Using PBE+D3 in SIESTA, runs on Al2PN (R3m) are made at several values of strain along [1-100] under uniaxial stress until the volume per atom comes to 15.13 Å³, within 0.01 Å³. Only the settings -3, -2, -1 and 0 % were available for the calculations.

Starting at -3 %, the calculation yielded 14.96 Å³. The present result is too low, and because stretching a crystal usually gives it more volume, the appropriate side of the range is clear. The next run, at -2 %, returned 15.05 Å³. According to a linear estimate based on the last two runs, the target lies at about -1.1 %. The nearest possible setting is -1 %, and it gave 15.13 Å³. This result falls within the accepted tolerance around the target of 15.13 Å³. No further setting was tested.